In this example we search 9 tellurium-doped crystals for a gap between filled and empty levels of 0.441 eV, allowing 0.030 eV, and we calculate the gap between filled and empty levels of one candidate at a time with PBE+D3(BJ) in VASP.

Each candidate's change in volume per atom is already available from earlier calculations, and the table below sets these values out.

\begin{tabular}{lrrr}
\hline
candidate & crystal structure & defect & change in volume (\%) \\
\hline
HfSeS & P2\_1/m & Te-doped, cell of 24 atoms & 2.437 \\
CuI & P3m1 & Te-doped, cell of 36 atoms & -0.177 \\
MoS2 & P6\_3/mmc & Te-doped, cell of 24 atoms & 2.929 \\
MoSeS & P-3m1 & Te-doped, cell of 24 atoms & 2.828 \\
CdHgI4 & P-4m2 & Te-doped, cell of 24 atoms & -1.125 \\
WS2 & P6\_3/mmc & Te-doped, cell of 24 atoms & 2.970 \\
SbBr3 & C2/m & Te-doped, cell of 32 atoms & -0.071 \\
Ta2PdBr3N3 & Cm & Te-doped, cell of 27 atoms & 0.401 \\
CdI2 & P6\_3mc & Te-doped, cell of 24 atoms & -0.974 \\
\hline
\end{tabular}

Earlier results for tellurium-doped crystals show that those with a larger change in volume per atom mostly have a larger gap between filled and empty levels, and this guides our choice among the candidates.

The first candidate is Te-doped CuI, and the calculation gives a gap between filled and empty levels of 0.000 eV. As the last result is too low, we pick Te-doped HfSeS, whose change in volume per atom of 2.437 % is larger, and find 0.421 eV. That falls within the tolerance, so the search ends here with this crystal after two runs.